Search for an ionisation energy target among films that contain aluminium

The task is to find, among 9 films that contain aluminium, one with an ionisation energy within 0.100 eV of 6.681 eV. Each candidate requires a separate r2SCAN calculation in VASP. The geometries were taken from a prior relaxation with PBEsol. For each candidate, the band gap is available from earlier calculations. The values are these:

| candidate | crystal structure | film | band gap (eV) |
|---|---|---|---|
| AlPS4(100) | I-4 | 8.3 Å | 2.3 |
| Al2SbAs(110) | – | 9 Å, As at the surface | 1.1 |
| YScAlN3(11-20) | P3m1 | 6.4 Å | 1.8 |
| Al2GaSb3(11-20) | P3m1 | 8.7 Å | 0.9 |
| Li3Al3Br2F10(110) | – | 9 Å, Br at the surface | 5.3 |
| AlH3(11-20) | R-3c | 6.6 Å | 2.9 |
| AlBAs2(11-20) | R3m | 5.5 Å | 0.6 |
| AlHO2(010) | Pnma | 5.7 Å | 5.1 |
| Al3SbAsP(010) | Cm | 4.1 Å | 2.1 |

For films that contain aluminium, earlier results indicate that the ionisation energy is mostly higher where the band gap is larger. The search uses this as a guide.

Run 1: Al2SbAs(110), 5.238 eV. Since the value lies below the target, AlH3(11-20) is chosen for its larger band gap of 2.9 eV. It yields 6.622 eV. The tolerance is met, and this crystal is the one looked for. The search took two runs.